Searching among crystals of three elements for a chosen transverse speed of sound

Among 12 crystals of three elements, the search is for a crystal with a transverse speed of sound of 1.26 km/s, allowing 0.10 km/s. Each candidate's transverse speed of sound is computed in turn with SevenNet-l3i5+D3(BJ) in SevenNet 0.13.0. As a guide, the following table gives the mean atomic mass of each crystal, already known.

```
candidate  structure  mean atomic mass (u)
KAuO2         P2_1/c                    67
Al2AsP         P-4m2                    40
HgCdSe2       P6_3mc                   118
HfSiC2          P3m1                    58
Al4SbAs3        P3m1                    57
ScInN2         Fd-3m                    47
Ti2Si3C5         R3m                    24
YInN2           C2/m                    58
Si11GeN16         P1                    22
MgZnF4        I4_1md                    28
ScAl5N6           R3                    22
Sc3InO6           R3                    35
```

Previous results for crystals of three elements reveal that the mean atomic mass and the transverse speed of sound tend to move in opposite directions, those with a higher mean atomic mass mostly having a lower transverse speed of sound. This helps to narrow the search.

The search starts with MgZnF4, which gives 3.21 km/s. Since the value is too high, the next candidate should have a higher mean atomic mass. KAuO2, with 67 u, gives 1.76 km/s. The result exceeds the target, and the search turns to a higher mean atomic mass. The choice is HgCdSe2, at 118 u, which yields 1.29 km/s. With this value close to 1.26 km/s, the search has found its crystal after three runs.